Among 12 crystals that contain silicon, the aim is a band gap of 7.48 eV within 0.30 eV. Candidates are calculated one after another with HSE06 in VASP. The crystal structures were relaxed with r2SCAN before these calculations. The mean atomic mass, already known, is listed for each candidate below.

| candidate | structure | mean atomic mass (u) |
|---|---|---|
| ZrSiSe | P4/nmm | 66.1 |
| TiSi | Cmcm | 38.0 |
| TaSi3Ge3C | P3m1 | 61.9 |
| Zr2HfSiO8 | Amm2 | 43.1 |
| ZnSiSbAs | I2_12_12_1 | 72.5 |
| Zr2HfSiO8 | C2/m | 43.1 |
| SiGe5N8 | Pm | 35.9 |
| Ta3SiGe4 | P-43m | 107.7 |
| SiO2 | P6_222 | 20.0 |
| Ti2SiPbO6 | P4mm | 42.7 |
| Si7Sn | I-42m | 39.4 |
| LaScSi2O7 | C2 | 32.0 |

Since earlier results for crystals that contain silicon show a smaller band gap mostly where the mean atomic mass is higher, the candidates are chosen with this in mind.

The search begins with ZrSiSe, which gives 0.00 eV.

The next candidate, SiO2, has a lower mean atomic mass (20.0 u), as the last result was too low. It gives 7.51 eV.

With this crystal found, the search is complete after two runs.